## Finding the biaxial strain in the (010) plane at which Ce3ZrO8 (C2/c) reaches a chosen band gap

The aim is a band gap of 1.880 eV for Ce3ZrO8 (C2/c), within 0.009 eV, by changing the biaxial strain in the (010) plane. Each setting was calculated with PBEsol, using the unnamed code. One thing to be aware of is that the setting cannot be varied freely. Runs are possible at 0, +1.2, +2.4 and +3.6 % and at no other values.

At 0 %, the starting point, the result is 1.925 eV. Starting at an extreme setting has a useful consequence here: the value was too high, so every remaining candidate lies on the same side. The next run used +2.4 % and returned 1.834 eV.

From the last two runs, a linear estimate gives about +1.2 %. Taking the nearest available setting, +1.2 %, the result is 1.880 eV. This is close enough to the target of 1.880 eV, and the search ends after three runs.